The task is to find, among 11 crystals that contain magnesium, one whose volume per atom is 13.0 Å³ within 0.7 Å³. The volume per atom comes from PW91 calculations in SIESTA, run for one candidate at a time. Every candidate has a known mean atomic mass, shown in the following table.

| candidate | structure | mean atomic mass (u) |
|---|---|---|
| MgReBiSb | I4/mmm | 135.3 |
| MgSiO3 | R-3 | 20.1 |
| Mg3As2 | P-3m1 | 44.6 |
| CaMg2Sb2 | P-3m1 | 66.4 |
| MgCdAsCl | P-6m2 | 61.8 |
| Mg3ZnO4 | Amm2 | 25.3 |
| Mg2Pb | antifluorite | 85.3 |
| MgZnO2 | R-3m | 30.4 |
| MgZnO2 | Cmmm | 30.4 |
| MgSn2O5 | Cmcm | 42.7 |
| Mg3SeS2 | P3m1 | 36.0 |

For crystals that contain magnesium, earlier results link a higher mean atomic mass to a larger volume per atom in most cases. This is used to pick the next candidate.

Starting with MgReBiSb, the calculated volume per atom is 23.5 Å³.

The result is above the target, so I moved to a crystal with a lower mean atomic mass, namely Mg2Pb at 85.3 u. It gives 27.7 Å³.

The value for Mg2Pb went away from the target despite its mean atomic mass, so that property alone does not settle it. The search goes on from here. To bring the value down, the next candidate has a lower mean atomic mass: MgSiO3 (20.1 u). The result is 9.1 Å³.

Linearly, the last two results point to a mean atomic mass near 33.8 u. The next candidate is Mg3SeS2, whose mean atomic mass of 36.0 u is nearest, and it gives 24.8 Å³.

A straight line through the last two results puts the target at a mean atomic mass of about 24.0 u. Of the remaining candidates, Mg3ZnO4 comes closest with 25.3 u, and it gives 12.9 Å³.

With this result inside the tolerance, the search is complete after five runs.